Among 12 crystals of space group P6_3mc, we search for one whose elastic constant C12 is 49.25 GPa within 4.00 GPa. The candidates are calculated one by one with SevenNet-0, using SevenNet.

For each candidate, the formation energy from earlier calculations is listed here.

| candidate | formation energy (eV/atom) |
|---|---|
| TaSiC2 | -0.12 |
| ScNbInC | -0.60 |
| NbMnFe4 | -0.10 |
| CaGaAsO | -1.57 |
| ZrSi2C3 | -0.13 |
| YNbInC | -0.46 |
| LiRuN | -0.13 |
| TiNbInC | -0.62 |
| MnFe4W | -0.04 |
| LaNbInC | -0.33 |
| CaHgSO | -1.41 |
| CaIn2AsP | -0.60 |

Earlier results for crystals of space group P6_3mc show that those with a higher formation energy mostly also have a higher elastic constant C12. We used this to guide the choice of candidates. For NbMnFe4, the first candidate, the calculated elastic constant C12 is 101.19 GPa. Since the value is too high, the next choice is TiNbInC, with a lower formation energy of -0.62 eV/atom. Its result is 95.28 GPa. The result is above the target. We therefore pick CaHgSO, whose formation energy is lower at -1.41 eV/atom, and obtain 50.83 GPa. This crystal therefore meets the requirement, which completes the search after three runs.